# Searching over the pressure for a chosen volume per atom of CdSnO2 (P4mm)

To find the pressure at which the volume per atom of CdSnO2 (P4mm) comes to 16.10 Å³ (within 0.05 Å³), I ran r2SCAN+D3(BJ) calculations in GPAW. The available runs are at 0, 1, 2 and 3 GPa, and computing at any other setting was not possible.

A first run at 0 GPa yields 16.53 Å³.

So far the result is too high, and pressure lowers the volume per atom. That points to 1 GPa, and running it gave 16.10 Å³.

That is within tolerance of the target, so the search stops here.